# Locating the strain along [100] under uniaxial stress that yields a desired density for WP2 (C2/m)

This section locates the strain along [100] under uniaxial stress at which the calculated density of WP2 (C2/m) equals 9.152 g/cm³, within 0.006 g/cm³. All runs use PET-OMat-S in UPET. Calculations are available only at -2.25, -1.5, -0.75 and 0 %.

The first run, at 0 %, gives 9.119 g/cm³. -1.5 % is chosen next because the value is too low and stretching a crystal usually lowers its density. This run gives 9.196 g/cm³.

A linear estimate from the last two points places the target near -0.64 %. We run the closest setting, -0.75 %, and obtain 9.155 g/cm³. No further adjustment is required, as this result meets the tolerance.